We now use VASP and PBE to find out at what biaxial strain in the (100) plane the density of Ni4B3 (C2/c) comes to 7.12 g/cm³, allowing a tolerance of 0.03 g/cm³. You cannot pick any setting you like, though. A run can be carried out at -3, -1.5, 0, +1.5 and +3 % only.

The first run, at 0 %, gives 7.41 g/cm³. So far the value is too high. Since stretching a crystal usually lowers its density, the next setting to try is +1.5 %, which gives 7.27 g/cm³. The last two runs define a straight line, which crosses the target near +3.1 %. The closest setting on offer is +3 %. It gives 7.14 g/cm³. This is near enough to 7.12 g/cm³, so we stop after three runs.